**Searching films with (110) faces for a wanted surface energy**

We looked for a crystal among 9 films with (110) faces whose surface energy is 0.561 J/m², with a tolerance of 0.070 J/m². Each candidate was calculated in turn with PBEsol in GPAW.

Here are the mean nearest-neighbour distances of all the candidates, as found in earlier calculations.

```
candidate	crystal structure	film	mean nearest-neighbour distance (Å)
RbBr(110)	rock salt	7.3 Å	3.368
AlRu2Mo(110)	Heusler	4.3 Å	2.473
MgSe(110)	zinc blende	8.4 Å	2.518
Ca2AuBi(110)	Heusler	7.9 Å	3.138
Al3InCu2(110)	Fmm2	4.3 Å	2.513
MnAlFe2(110)	Heusler	6.0 Å	2.395
Al2CoAg(110)	P4mm	4.5 Å	2.449
CoPtSiGe(110)	P4mm	9.3 Å	2.359
Al2NiCu(110)	P4/mmm	6.1 Å	2.468
```

Among films with (110) faces, earlier results show that a lower surface energy is mostly found where the mean nearest-neighbour distance is larger. This guided our choice.

1. The first candidate is Al2NiCu(110), and its surface energy comes out as 1.505 J/m².
2. This is higher than we want, so we went to Ca2AuBi(110), whose mean nearest-neighbour distance of 3.138 Å is larger. We get 0.598 J/m².

This matches 0.561 J/m² within the tolerance, so the search is over.